At what strain along [001] under uniaxial stress does HfNb2MoN4 (Cm) have a transverse strain of -0.19 %, within 0.04 %? PBE runs in VASP 6.6.1 are used to find out. Runs are possible only at -1.5, -0.75, +0.75 and +1.5 %.

The first run, at -0.75 %, gives 0.20 %.

The value so far is too high. Since a crystal that is stretched in one direction usually shrinks across it, the next setting is +0.75 %. It gives -0.19 %. That is within the tolerance of the target, so the search ends.